**The effective electron mass of crystals that contain bromine and the choice of a candidate**

Among 9 crystals that contain bromine, a crystal is sought whose effective electron mass is 0.259 mₑ, within 0.010 mₑ. Each candidate is calculated in turn with PBEsol, using VASP.

The table below lists the band gap for each candidate, taken from earlier calculations.

```json
[
  {"candidate": "CsSrBr2Cl", "structure": "Pm", "band gap (eV)": 4.365},
  {"candidate": "CsAuBr3", "structure": "I4/mmm", "band gap (eV)": 0.360},
  {"candidate": "Rb2IBrO6", "structure": "R3m", "band gap (eV)": 3.060},
  {"candidate": "Rb3BrCl2", "structure": "P-3m1", "band gap (eV)": 4.425},
  {"candidate": "Cs2Mg2I3Br3", "structure": "P-6m2", "band gap (eV)": 3.485},
  {"candidate": "KAgBr2", "structure": "Pmmn", "band gap (eV)": 1.917},
  {"candidate": "CsGeBrCl2", "structure": "P4/mmm", "band gap (eV)": 0.311},
  {"candidate": "Cs2NaBiBr6", "structure": "Fm-3m", "band gap (eV)": 2.990},
  {"candidate": "Mg6P3BrCl2", "structure": "R32", "band gap (eV)": 1.007}
]
```

Within crystals that contain bromine, earlier data show that crystals with a larger band gap mostly also have a larger effective electron mass. This is used to direct the search.

The search begins with Rb2IBrO6. Its effective electron mass is calculated as 0.601 mₑ. The value lies above the target. The next candidate has a smaller band gap: CsGeBrCl2, at 0.311 eV, which gives 0.070 mₑ. Drawing a straight line through the two latest results gives a band gap of about 1.289 eV. Mg6P3BrCl2, with 1.007 eV, is closest among those left and yields 0.264 mₑ. This matches the target of 0.259 mₑ within the tolerance, so the search is complete.